The question is at which share of Y replaced by Lu the longitudinal speed of sound of YB2 (P6/mmm) reaches 7.14 km/s, within 0.07 km/s. Calculations with PET-OMAD-S in UPET answer it. Runs are possible only at the following settings: 0, 33.3, 66.7 and 100 %.

The first setting is 0 %. It yields 8.11 km/s. Step one took the extreme setting. The value came out too high. This leaves settings on a single side. 66.7 % is chosen next. The result is 6.99 km/s.

The target lies between the results at 0 % and 66.7 %. The next run is at 33.3 %, between the two. It gives 7.32 km/s. Between 33.3 % and 66.7 % there is no further setting. Their results enclose the target of 7.14 km/s. Each result is outside the tolerance. The nearest is 66.7 %. It gives 6.99 km/s. The target would be reached at about 52 % on a straight line.